**Search among sheets that contain tellurium for a given electron affinity**

Candidates are 12 sheets that contain tellurium. Want electron affinity at 4.2 eV, within 0.1 eV. HSE03 in VASP, one at a time. Crystal structures: relaxed with PBE first. The values here were calculated on those. Band gap of the candidates, from earlier calculations:

| candidate | band gap (eV) |
|---|---|
| Hf2TeSeS2 | 0.427 |
| Sb2Te3 | 1.038 |
| GeTe | 1.042 |
| MoTe2 | 1.384 |
| BiSbTe3 | 1.041 |
| GaTe | 1.918 |
| Ge2TeSe | 1.222 |
| Mo2TeS3 | 1.775 |
| WTe2 | 1.353 |
| SbAsTe2Se | 0.930 |
| GaBi2SbTe6 | 0.638 |
| In2TeSe | 1.889 |

Among sheets that contain tellurium, earlier results link a larger band gap to a smaller electron affinity in most cases. The choice follows this.

Started with GeTe. Got 3.3 eV. Too low a result points to a smaller band gap, and GaBi2SbTe6, at 0.638 eV, is calculated next, yielding 4.7 eV. From the last two results, a straight line points to a band gap of about 0.782 eV. Ran SbAsTe2Se (0.930 eV): 4.3 eV. The crystal we looked for is found. The search ends.